# Searching crystals that contain hafnium for a chosen formation energy

Question: which of 12 crystals that contain hafnium has a formation energy of -2.521 eV/atom, within 0.100 eV/atom? We calculate the formation energy one candidate at a time, using PBEsol in VASP.

We already have mean nearest-neighbour distances for all candidates from earlier calculations. They are listed below.

| candidate | structure | mean nearest-neighbour distance (Å) |
|---|---|---|
| KEuHfMoO6 | F-43m | 2.14 |
| ZrHf5N8 | R-3m | 2.10 |
| HfTiGe2 | Pmmn | 2.64 |
| Hf2SnPbO6 | P4/mmm | 2.22 |
| K4ZrHfF12 | C2 | 2.21 |
| LiHf5 | P-62m | 3.05 |
| Hf3Ti3Al2Au | Amm2 | 2.75 |
| ZrHf2NbO8 | I-42m | 2.03 |
| HfTi3Se8 | P1 | 2.52 |
| ZrHf3Se8 | P2/m | 2.62 |
| HfTeF2 | P4/mmm | 2.22 |
| ZrHfTa2NbC5 | Imm2 | 2.24 |

Earlier results for crystals that contain hafnium show a trend. Those with a larger mean nearest-neighbour distance mostly have a higher formation energy. We use this to guide the choice. The first candidate is K4ZrHfF12. Its formation energy comes out as -3.458 eV/atom. This is too low. So we pick a crystal with a larger mean nearest-neighbour distance: ZrHf3Se8, at 2.62 Å. It gives -1.196 eV/atom. Since the value is too high, we look for a smaller mean nearest-neighbour distance. ZrHfTa2NbC5 has 2.24 Å. It gives -0.808 eV/atom. The result for ZrHfTa2NbC5 does not follow the trend. The mean nearest-neighbour distance is not the only thing that counts. Since the value is too high, we look for a smaller mean nearest-neighbour distance. Hf2SnPbO6 has 2.22 Å. It gives -2.578 eV/atom. This crystal meets the target of -2.521 eV/atom within the tolerance. We stop here, after four runs.